## Choice of strain along [0001] under uniaxial stress for a target density of states near the Fermi level in TiCrSiC (R3m)

I ask at which strain along [0001] under uniaxial stress the density of states near the Fermi level of TiCrSiC (R3m) reaches 0.872 states/eV per atom, within 0.010 states/eV per atom, and answer it with LDA calculations in Quantum ESPRESSO. Before these calculations I relaxed the crystal structures with a different method, r2SCAN. The available settings are limited to -4.5, -3, -1.5 and 0 %. No other settings can be run.

Beginning with 0 %, I get 0.960 states/eV per atom. I began at an extreme setting, and the value came out too high. That leaves the settings on a single side, and of these I take -1.5 % next. The result is 0.909 states/eV per atom. Drawing a straight line through the two latest results, I expect the target at roughly -2.6 %. The nearest setting I can use is -3 %. It gives 0.849 states/eV per atom. Since the settings -3 % and -1.5 % are adjacent and bracket 0.872 states/eV per atom without either coming within the tolerance, no setting satisfies the target. I take -3 %, with 0.849 states/eV per atom, as the closest result. Linear interpolation between the two suggests about -2.4 %.